Strain along [010] under uniaxial stress needed for a chosen volume per atom in Co2NiPdGe4 (Pm)

We look for the strain along [010] under uniaxial stress at which Co2NiPdGe4 (Pm) has a volume per atom of 13.618 Å³, within 0.004 Å³. The runs use PBEsol in VASP 6.6.1. Calculations exist for -1, 0, +1 and +2 % and for no other settings.

The first run, at 0 %, gives 13.592 Å³. So far the result is too low. We know that stretching a crystal usually gives it more volume. This points to +2 %, which gives 13.650 Å³.

A linear estimate from the last two runs points to about +0.9 %. We run the nearest setting, +1 %, and get 13.620 Å³. The value is close enough. The search ends after three runs.